At which pressure does the lattice parameter a of InS (I4/mmm) reach 3.971 Å, within 0.002 Å? Calculations with PET-OMat-S in UPET 0.3.1 answer this. The calculations are limited to 0, 0.5, 1 and 1.5 GPa.

The first run, at 0.5 GPa, gives 3.983 Å.

With the value too high and given that pressure usually shortens the lattice parameters, the search continues at 1 GPa: 3.971 Å.

The result is within tolerance, which ends the search after two runs.